I searched for the thickness of a film with (11-20) faces at which the calculated mean nearest-neighbour distance of Al (hcp) equals 2.738 Å within 0.003 Å. All runs used PBE in VASP. Only a fixed set of settings could be run, namely 4.3, 10, 15.8 and 21.5 Å.

My first calculation was made at 21.5 Å and gave 2.804 Å. At the extreme setting used first, the result came out too high. This left settings on one side only, and the following run, at 10 Å, gave 2.768 Å. The direction was correct, the distance not. At 4.3 Å, further along, the result was 2.737 Å. Since this value lies within the tolerance, no further runs were needed, and the search took three runs in total.